Here we have 14 single layers, and we want the one whose electron affinity is 4.471 eV, give or take 0.100 eV. The electron affinity of each candidate gets calculated with r2SCAN+D3(BJ) in VASP 6.6.1, one after the other.

Here is the band gap for every candidate, taken from earlier calculations:

\begin{tabular}{lr}
\hline
candidate & band gap (eV) \\
\hline
MgMn2O8 & 2.1 \\
BiSb3Te4Se2 & 0.9 \\
WS2 & 2.0 \\
BiSb3Se6 & 0.9 \\
Cd3Br4Cl2 & 4.1 \\
Ge2CO2 & 2.2 \\
LaI3 & 3.6 \\
MgI2 & 4.3 \\
CrSiTe3 & 0.7 \\
BiSb3Te3Se3 & 0.8 \\
ScSiTe3 & 0.9 \\
CaH2O2 & 4.5 \\
MoTe4Br & 1.3 \\
SnH4N2F2 & 4.3 \\
\hline
\end{tabular}

Earlier results for single layers show that those with a larger band gap mostly have a smaller electron affinity, so we use that to choose.

The first candidate is CaH2O2, and it gives 0.752 eV.

This undershoots. The search turns to BiSb3Te3Se3, whose band gap is smaller at 0.8 eV. The result is 4.523 eV.

This is the crystal that meets 4.471 eV, and we stop.